This part of the work searches over share of P replaced by As for MgGeP2 (I-42d) until its density matches 3.807 g/cm³ to within 0.050 g/cm³, using SevenNet-0 calculations in SevenNet 0.13.0. For now, the set of settings we can run is limited to 0, 25, 50, 75 and 100 %.

We started at 50 % and got 3.512 g/cm³. That is too low, and one run doesn't tell us which way to go, so we tried 100 % next. It gives 4.013 g/cm³. Drawing a straight line through the last two results puts the target near 79 %. We ran the closest available setting, 75 %, and got 3.775 g/cm³. This meets the target of 3.807 g/cm³ within the tolerance, and the search is finished.